Task: find, among 10 crystals of space group P-3m1, a crystal whose density is 2.00 g/cm³ (tolerance 0.20 g/cm³). Method: PW91, program: SIESTA, one candidate per run.

The mean atomic mass is already known for each candidate and is listed below.

\begin{tabular}{lr}
\hline
candidate & mean atomic mass (u) \\
\hline
P2O3 & 22 \\
Cs2SiPbO4 & 71 \\
MgZn2N2 & 37 \\
Al3Pt2 & 94 \\
Al3Ni2 & 40 \\
Al3Pd2 & 59 \\
CaMg2Bi2 & 101 \\
Hf4Ta2CN5 & 96 \\
Sc9InSn2B3 & 53 \\
Ba3Hf2SnO9 & 69 \\
\hline
\end{tabular}

For crystals of space group P-3m1, earlier results indicate that the density is mostly higher where the mean atomic mass is higher. The choice of candidates follows this trend. For CaMg2Bi2, the first candidate, the calculated density is 5.44 g/cm³. Too high, so a lower mean atomic mass is chosen: Cs2SiPbO4, at 71 u. Result: 6.59 g/cm³. Against expectation, Cs2SiPbO4 moved the result away from the target. The mean atomic mass alone does not determine the outcome. The search goes on. To lower the result, MgZn2N2 is taken next, with a lower mean atomic mass of 37 u. It gives 5.41 g/cm³. The last result is too high, so the next candidate has a lower mean atomic mass: P2O3, with 22 u. It gives 2.09 g/cm³. The tolerance is met, and the search ends with this crystal.